### Selection of crystals of space group C2/m with a given effective electron mass

The aim is to find, among 11 crystals of space group C2/m, one with an effective electron mass of 0.24 mₑ within 0.03 mₑ. Candidates are calculated one after the other with rev-vdW-DF2 in CP2K. Values of the minimum direct gap for all candidates were available from earlier calculations and are collected below.

```
candidate   minimum direct gap (eV)
Sc2Al2InN5                     1.62
Nb2Sn3S10                      0.52
Sc2Al2GaN5                     1.59
ZrSiGe4N8                      0.64
TaPb2BiO6                      2.28
NaN3                           4.37
ZrHfO4                         4.21
B2PN                           1.09
SiGe4PbN8                      0.52
HfSiGe4N8                      0.86
GeSn3O4                        1.96
```

Since earlier results for crystals of space group C2/m mostly pair a larger minimum direct gap with a larger effective electron mass, the candidates are chosen accordingly.

The first candidate is HfSiGe4N8, with an effective electron mass of 0.17 mₑ. The value is too low, so we turn to B2PN, whose minimum direct gap is larger at 1.09 eV. Its result is 0.24 mₑ. The crystal matches the target value 0.24 mₑ within the tolerance, which ends the search.